**The maximum gap near the Fermi level of ScAl2Ga3N6 (Cm) as a function of share of N replaced by C**

A series of PBEsol calculations in VASP was undertaken to establish the share of N replaced by C at which the maximum gap near the Fermi level of ScAl2Ga3N6 (Cm) lies within 0.050 eV of 1.649 eV. The available settings are limited to 0, 5.56, 8.33 and 16.67 %, and calculations at intermediate values are not possible.

The initial run was made at 5.56 % and produced 1.819 eV. To determine the direction of change, given that the value is too high, a second run was made at 0 %. It produced 2.725 eV. The last step went in the wrong direction, so the next run was made on the other side, at 8.33 %. It gave 1.798 eV. The last step went in the right direction but not far enough, so the next run was made further on, at 16.67 %. It gave 1.637 eV. The tolerance is met, and the search is accordingly closed.